Here I look among 12 films with (100) faces for one with an ionisation energy of 7.56 eV within 0.10 eV, calculating each candidate in turn with PBEsol in SIESTA.

From earlier calculations, the candidates have the following mean nearest-neighbour distances.

```
candidate       crystal structure                    film  mean nearest-neighbour distance (Å)
Hf3Ti2O10(100)                  –  9 Å, Ti at the surface                                1.977
Li4AgCl5(100)              I4/mmm                   3.7 Å                                2.393
SiO2(100)                       –   8 Å, O at the surface                                1.743
In2BAsP2(100)               I-4m2                   3.8 Å                                2.244
VBS4(100)                     I-4                   5.0 Å                                1.998
ZrHfO4(100)                 I-4m2                   4.0 Å                                1.994
K2Na3Cl5(100)              I4/mmm                   8.4 Å                                2.820
CuAsS(100)                   Pnma                  11.3 Å                                2.260
TiSiO4(100)                  Cmmm                  12.6 Å                                1.786
SnPbSe2(100)               P4/nmm                   4.3 Å                                2.816
GeSnO4(100)                     –  10 Å, O at the surface                                1.925
HfO2(100)                I4_1/amd                   6.0 Å                                1.977
```

Earlier results for films with (100) faces show that those with a larger mean nearest-neighbour distance mostly have a lower ionisation energy. I use this to choose the next candidate. I begin with SnPbSe2(100) and get an ionisation energy of 4.70 eV. The value is too low, so the next candidate is VBS4(100), with a smaller mean nearest-neighbour distance of 1.998 Å. It yields 5.81 eV. Too low. I move to a smaller mean nearest-neighbour distance and choose SiO2(100) (1.743 Å), which gives 8.62 eV. Linear estimate: a mean nearest-neighbour distance of about 1.839 Å. Among the remaining crystals TiSiO4(100) is closest, with 1.786 Å, and I find 7.62 eV. That matches the target of 7.56 eV within the tolerance, so I stop here.